At which biaxial strain in the (0001) plane does the maximum zone-centre phonon frequency without LO shift of PbIBr (P3m1) reach 116.95 cm⁻¹, within 0.40 cm⁻¹? This is answered by calculations with rev-vdW-DF2 in VASP 6.6.1. Only the settings -0.8, 0, +0.8 and +1.6 % can be computed.

The first run, at +0.8 %, gives 114.10 cm⁻¹. The value is below the target. Since a single point gives no direction, a second run follows at 0 %. It gives 116.86 cm⁻¹. The target is reached within the tolerance after two runs, and the search ends here.